Finding a match for a specified effective electron mass among crystals of space group I-4

We searched among 11 crystals of space group I-4 for one with an effective electron mass of 0.34 mₑ, within 0.02 mₑ, calculating the effective electron mass with PBEsol in GPAW 26.7.0 for one candidate at a time. Earlier calculations provide the band gap for each candidate, and these values are collected in the following table.

```
candidate	band gap (eV)
Ge5SnN8	1.4
GaAg2BSe4	0.8
GaAg2BTe4	0.8
ZrSnSe4	0.8
BaSrHfTiO6	2.5
HfSi2SnO8	3.0
HfZn4SiO8	2.4
AlInAg2Te4	0.6
NaLiIn2Se4	1.5
ZnHgSnSe4	0.7
GaAg2BS4	1.5
```

Earlier results for crystals of space group I-4 show that those with a larger band gap mostly also have a larger effective electron mass, and this trend guided the choice among the candidates. The first candidate, ZnHgSnSe4, gives an effective electron mass of 0.09 mₑ. As the value lies below the target, the search continued with NaLiIn2Se4, which has a larger band gap of 1.5 eV and gives 0.21 mₑ. A straight line through the last two results puts the target at a band gap of about 2.4 eV. Of the candidates left, HfZn4SiO8 comes nearest, with 2.4 eV. It gives 0.33 mₑ. Its value matches the target of 0.34 mₑ within the tolerance, so this is the crystal that was sought.